### Adjustment of pressure to reach a set mean nearest-neighbour distance for MnCo2 (CdI2 type)

Calculations with LDA in VASP 6.6.1 were used to find at which pressure the mean nearest-neighbour distance of MnCo2 (CdI2 type) came to 2.3748 Å, within 0.0008 Å. Only the settings 0, 2.5, 5 and 7.5 GPa were open to calculation.

The search began at 0 GPa, where the calculation gave 2.3801 Å. The value so far was too high. Since pressure usually brings the atoms closer together, the next run used 5 GPa, which gave 2.3695 Å. The straight line through the two most recent results crossed the target near 2.5 GPa. At 2.5 GPa, the nearest available setting, the result was 2.3747 Å. The target of 2.3748 Å was thereby met within the tolerance, and the search ended after three runs.